Search over biaxial strain in the (001) plane for the target minimum direct gap of Si3Ge (Pmn2_1)

For Si3Ge (Pmn2_1), we vary the biaxial strain in the (001) plane and calculate the minimum direct gap with HSE06@PBE in GPAW until it meets 1.231 eV, within 0.008 eV. Before these calculations, we relax all crystal structures with PBEsol. The search is limited to the settings -1.5, -0.75, 0 and +0.75 %.

The first run, at 0 %, gives 1.190 eV. To find the direction after a result below the target, we run at -0.75 % and obtain 1.228 eV. With the result inside the tolerance around the target of 1.231 eV, the search finishes after two runs.